## Finding the biaxial strain in its plane at which VSnS4 (single layer) reaches the wanted mean nearest-neighbour distance

We want to know at which biaxial strain in its plane the mean nearest-neighbour distance of VSnS4 (single layer) comes to 2.442 Å, give or take 0.001 Å. The calculations were done with PBE in SIESTA. I should say that runs are possible at -0.75, 0, +0.75 and +1.5 % and at nothing in between.

Starting at +1.5 %, the result was 2.453 Å. Up to now the value is too high. It is known that stretching a crystal usually moves its atoms apart. Following that, the search moves on to 0 %, where the result is 2.444 Å. That is an improvement, but not yet enough, so the next setting was −0.75 %, further in the same direction. It gave 2.439 Å. Neither −0.75 % nor 0 % gives a result within the tolerance, although they are neighbouring settings and 2.442 Å lies between their results. Of the two, 0 % comes closest, at 2.444 Å. Drawing a straight line between the two results puts the target at about −0.30 %.